### Screening crystals that contain magnesium for a wanted value of longitudinal speed of sound

The task is to pick from 10 crystals that contain magnesium one whose longitudinal speed of sound is 8.12 km/s, to within 0.20 km/s. I run MACE-MPA-0 calculations in MACE for one candidate after another. I use the known mean atomic mass of the candidates, given in the following table.

| candidate | structure | mean atomic mass (u) |
|---|---|---|
| MgZn5O6 | P3m1 | 37.27 |
| Mg3ZnO4 | P4/mmm | 25.29 |
| MgZnAlCuTe4 | I-4 | 86.33 |
| MgZnSe2 | R3m | 61.91 |
| Mg2HfSnO6 | R3 | 44.18 |
| Na4Mg2Se3S | Fmm2 | 40.95 |
| MgZnCd2O4 | P-4m2 | 47.31 |
| Mg6Al3GaO12 | Cm | 22.20 |
| Mg5ZnS6 | Cmmm | 31.61 |
| MgHg5Se3S3 | Pm | 113.36 |

Among crystals that contain magnesium, a higher mean atomic mass has mostly gone with a lower longitudinal speed of sound in earlier results, and this guides my choice.

1. I start with MgZnCd2O4, whose longitudinal speed of sound comes out as 5.08 km/s.
2. Since that falls short, I pick Mg3ZnO4, with the lower mean atomic mass of 25.29 u. Its result is 8.15 km/s.

That is within tolerance: 8.15 km/s for Mg3ZnO4. I made two runs to get here.